### Screening crystals of space group F-43m by band gap

Among 10 crystals of space group F-43m, we look for a band gap of 8.14 eV, with a tolerance of 0.20 eV. The band gap is calculated with HSE06@PBE in GPAW, one crystal after another. The crystal structures were relaxed beforehand with PBE. For guidance, the table below gives the known mean atomic mass of each candidate.

```
candidate,mean atomic mass (u)
ZnCdRh4O8,51.24
HfGe5N8,46.69
ZnAl4CdO8,29.55
HfSnO4,60.20
Hf5SiN8,73.76
CsRbTeBr6,91.71
KNaGeF6,27.63
CsRbGeF6,45.00
CsClO4,38.73
BaSrMgTeO6,47.28
```

The choice is guided by a trend seen in earlier results for crystals of space group F-43m: a higher mean atomic mass mostly means a smaller band gap.

For ZnCdRh4O8, the first candidate, the band gap is 2.33 eV.

Too low, so we pick a lower mean atomic mass. For KNaGeF6, with 27.63 u, we get 8.03 eV.

This crystal is the one we were looking for.